Searching crystals of four elements for a target minimum direct gap

Which of 9 crystals of four elements has a minimum direct gap of 5.002 eV, within 0.100 eV? The minimum direct gap is calculated with HSE06@PBE in GPAW 26.7.0, one candidate at a time. The crystal structures were relaxed beforehand with PBEsol, a different method from the one used for the values here. The table below lists each candidate with its mean atomic mass, which is known in advance.

```
candidate,mean atomic mass (u)
Zr2HfSnO8 (Amm2),50.64
BeCd2HgSe4 (Pmm2),93.79
Cs2ZrI3Cl3 (R3m),93.79
BaHfAl2O6 (R32),46.58
LiIn2AuSe4 (I-4),93.68
Bi3SbTe5Se (Cm),146.57
Al8Sb4AsP3 (R3m),54.42
CdHgPBr (Pmm2),105.97
AlGaIn4N6 (P3m1),53.34
```

To choose among the candidates, we use what earlier results for crystals of four elements show: a higher mean atomic mass mostly comes with a smaller minimum direct gap.

The first calculation, for Al8Sb4AsP3, gives a minimum direct gap of 1.028 eV.

The result falls short, and the next choice is BaHfAl2O6, whose mean atomic mass of 46.58 u is lower. It yields 5.072 eV.

The search ends with this crystal, after two runs.